Search among crystals of space group Pmmm that contain copper for a specified longitudinal speed of sound

Among 12 crystals of space group Pmmm that contain copper, a crystal with a longitudinal speed of sound of 4.446 km/s (tolerance 0.070 km/s) is sought. Candidates are calculated one after the other with PET-OMat-S using UPET 0.3.1.

Each candidate is listed with its mean atomic mass, which is known beforehand.

| candidate | mean atomic mass (u) |
|---|---|
| AlNiCu | 49.74 |
| AlCoCu | 49.82 |
| InCuAgPt | 120.33 |
| CuAgAuSn | 121.77 |
| AlCuRh | 64.48 |
| Al4NiCu3 | 44.66 |
| Co2CuPt | 94.12 |
| Ni2CuIr | 93.29 |
| Fe2CoCu | 58.54 |
| Ti6NbCu4Mo | 60.85 |
| CoNiCuPt | 94.06 |
| Zn2NiCu | 63.25 |

Earlier results for crystals of space group Pmmm that contain copper show that a higher mean atomic mass mostly goes with a lower longitudinal speed of sound. This is used to guide the choice of candidates.

For AlNiCu, the first candidate, a longitudinal speed of sound of 5.593 km/s is calculated.

The value exceeds the target. Next, Ni2CuIr is chosen for its higher mean atomic mass (93.29 u), and 4.992 km/s is obtained.

Since the result is too high, a higher mean atomic mass is required. The candidate InCuAgPt (120.33 u) gives 3.750 km/s.

Too low a value calls for a lower mean atomic mass, and Co2CuPt, with 94.12 u, is calculated next, yielding 4.837 km/s.

On the basis of the results obtained and the rule by which the search was guided, the wanted crystal is expected to have a mean atomic mass between 94.12 u and 120.33 u. No untried candidate falls within this range, and the search is therefore closed without a match. The closest result, 4.837 km/s, was obtained for Co2CuPt.